To find the strain along a shortest lattice vector under uniaxial stress at which GeSnO4 (single layer) attains an ionisation energy of 8.56 eV, within 0.01 eV, we performed a series of PBEsol calculations with GPAW 26.7.0. Since runs are possible only at -1.6, -0.8, 0, +0.8 and +1.6 %, the answer is restricted to these values.

An initial calculation at 0 % yields 8.47 eV. The result lies below the target. Because one run alone does not indicate the direction of change, we carried out a second calculation at +0.8 %, which yields 8.43 eV. The straight line defined by the last two results crosses the target at approximately -1.80 %, so the next run was made at -1.6 %, the nearest available setting. It yields 8.56 eV. This is close enough to the target of 8.56 eV to fall within the tolerance, which ended the search.

A complete record of the runs discussed above is given in the table that follows, in the order of their execution.

<table>
<tr><th>strain (%)</th><th>ionisation energy (eV)</th></tr>
<tr><td>0</td><td>8.47</td></tr>
<tr><td>0.8</td><td>8.43</td></tr>
<tr><td>-1.6</td><td>8.56</td></tr>
</table>